For Al2O3 (R-3c), the aim is a density of 3.869 g/cm³ within 0.006 g/cm³. The biaxial strain in the (11-20) plane is varied, and each setting is calculated with PBEsol in the unnamed code. Only the settings -0.75, 0, +0.75 and +1.5 % were available for the runs.

The first run, at 0 %, gives 3.955 g/cm³.

Because stretching a crystal usually lowers its density, a result that is too high tells us which side of the range to try next. We therefore choose +0.75 % and obtain 3.913 g/cm³.

From a straight line through the latest two values, the target falls at roughly +1.54 %. Running the nearest setting, +1.5 %, gives 3.873 g/cm³.

This lies within the tolerance, which completes the search.